This section describes a search: at which share of Al replaced by In does the effective electron mass of Al3GaO6 (Cm) come to 0.36 mₑ, within 0.01 mₑ? The calculations were done with PBE, using Quantum ESPRESSO. Only the settings 0, 33.3, 66.7 and 100 % can be computed, and the search is restricted to these values.

The search begins at 66.7 %, with a result of 0.21 mₑ.

The result lies below the target, but a single run says nothing about the direction. A second run at 0 % gives 0.36 mₑ. This meets the target of 0.36 mₑ within the tolerance, so no further runs are needed.